Candidates: 15 crystals that contain cerium. Wanted: a density of states near the Fermi level of 1.701 states/eV per atom, tolerance 0.060 states/eV per atom. The density of states near the Fermi level is computed candidate by candidate with LDA in GPAW 26.7.0. Before these calculations, the geometries were relaxed with PBEsol. The mean atomic mass is already known for every candidate:

```
candidate          mean atomic mass (u)
CeFeRu (Imma)                      99.0
CeAu2Si2 (I4/mmm)                 118.0
CeCoSi (P4/nmm)                    75.7
CeIr3B (Pm-3m)                    145.5
CeNi2Si2 (I4/mmm)                  62.7
CeZr (R-3m)                       115.7
CeCu2Si2 (I4/mmm)                  64.7
CeAl2Ni (Cmcm)                     63.2
CeCoRu (Imma)                     100.0
CeGa2Co2 (I4/mmm)                  79.5
CeCdPd (P-62m)                    119.6
CeHgPd (P-62m)                    149.0
CeCo2Si2 (I4/mmm)                  62.8
CeHf (R-3m)                       159.3
Ce2CuO4 (I4/mmm)                   58.3
```

Earlier results for crystals that contain cerium show a trend. Those with a higher mean atomic mass mostly have a higher density of states near the Fermi level. This guides the choice of the next candidate.

First: CeCoSi. Result: 2.311 states/eV per atom. The result is above the target. Ce2CuO4 has a lower mean atomic mass (58.3 u) and is tried next. It gives 1.714 states/eV per atom. This crystal fits. The search is complete after two runs.